**Band gap across crystals that contain indium and choice of a crystal with the wanted value**

Calculations with HSEsol (unnamed code) were run on one candidate after the other to find which of 11 crystals that contain indium has a band gap of 4.42 eV, with a tolerance of 0.20 eV. All crystal structures were relaxed beforehand with PBEsol.

Below, the candidates are listed together with their mean atomic mass, which is known beforehand.

| candidate | mean atomic mass (u) |
|---|---|
| LuGa2InO6 (R3) | 52.5 |
| Ga4InN5 (R-3m) | 46.4 |
| In4BSb3As2 (R3m) | 98.5 |
| ScAlGa4In2S12 (P1) | 48.3 |
| In2AsN (R3m) | 79.6 |
| ScInO3 (R3c) | 41.6 |
| InAgO2 (R-3m) | 63.7 |
| Li2ScInO4 (I-4m2) | 29.7 |
| YSc2In2N5 (C2/m) | 47.8 |
| Al2InSb2As (Cm) | 81.2 |
| Al3In2As3P2 (Imm2) | 59.7 |

In earlier results for crystals that contain indium, a higher mean atomic mass usually came with a smaller band gap. Candidates were selected with this in mind.

The first candidate is Al3In2As3P2, with a calculated band gap of 1.51 eV.

Since the value falls short, a candidate with a lower mean atomic mass comes next. That is Li2ScInO4 (29.7 u), which gives 4.44 eV.

Because this result lies within the tolerance, this crystal is the one sought, identified after two runs.